At which share of O replaced by P does the gap between filled and empty levels of SnO2 (rutile) come to 2.731 eV, within 0.090 eV? Runs with DD-r2SCANH in the unnamed plane-wave code were made to find out. These calculations used structures relaxed previously with r2SCAN. Only the settings 0, 3.12, 6.25 and 12.5 % were available for the runs.

The run at 6.25 % came first and gave 2.528 eV.

The result fell short of the target, but a single run gave no direction. A second run at 0 % gave 3.982 eV.

The runs at 0 % and 6.25 % lay on either side of the target, so 3.12 % came next, with 2.745 eV.

The value lay within the tolerance, which ended the search.

By interpolation, 2.731 eV itself corresponded to about 3.32 %.